Calculations with PET-OMat-S, run in UPET 0.3.1, are used to find the biaxial strain in the (0001) plane at which MnFe2 (P-3m1) has a volume per atom of 11.05 Å³ to within 0.02 Å³. The available settings are limited to -3, -2, -1 and 0 %.

At 0 %, the first result is 11.18 Å³. With the result too high and given that stretching a crystal usually gives it more volume, the search moves to -1 %: 11.04 Å³. The result is close enough to the target, and no further runs are needed.